Picking one of the crystals of space group Pmc2_1 by its maximum zone-centre phonon frequency without LO shift

The task is to pick out, from 12 crystals of space group Pmc2_1, a crystal whose maximum zone-centre phonon frequency without LO shift is 387.09 cm⁻¹ within 7.00 cm⁻¹. Each candidate is calculated in turn with PBEsol, using the unnamed plane-wave code.

For reference, these are the volumes per atom of the candidates, known from earlier calculations:

```
candidate	volume per atom (Å³)
PtIrSi2	14.5
NiIrGe2	14.3
GaAlP2	20.3
MgCdTe2	33.8
MgZnS2	20.9
TiPdSi2	14.5
Pt2SiGe	15.6
PdPtSi2	14.7
MgZnSe2	24.2
PtIrSiGe	15.1
GaAlN2	10.9
GaAlAs2	22.8
```

Earlier results for crystals of space group Pmc2_1 show that those with a larger volume per atom mostly have a lower maximum zone-centre phonon frequency without LO shift, so I used that to guide the choice.

Starting with PtIrSi2, the result was 444.89 cm⁻¹. That is too high, so the next candidate has a larger volume per atom: PtIrSiGe, with 15.1 Å³. It gave 400.20 cm⁻¹. The value is too high, so the next choice was Pt2SiGe, whose volume per atom is larger at 15.6 Å³. It came out at 382.56 cm⁻¹. Since that is close enough to 387.09 cm⁻¹, this crystal is the one the search was meant to find, and the search ends after three runs.